**Finding the biaxial strain in the (0001) plane that gives Pb2TeSe (R-3m) the wanted density**

The question is at which biaxial strain in the (0001) plane the density of Pb2TeSe (R-3m) reaches 7.997 g/cm³, within 0.008 g/cm³. I answered it with r2SCAN calculations in VASP. The settings available to me are -1, -0.5, 0, +0.5 and +1 %, and nothing in between.

The first run, at +1 %, gives 7.960 g/cm³.

Right now the value is too low. Since stretching a crystal usually lowers its density, I moved to 0 %. The value there is 8.036 g/cm³.

The linear estimate from the last two runs is about +0.51 %. I used +0.5 %, the closest setting, and got 7.998 g/cm³.

This is close enough to 7.997 g/cm³. The search ends after three runs.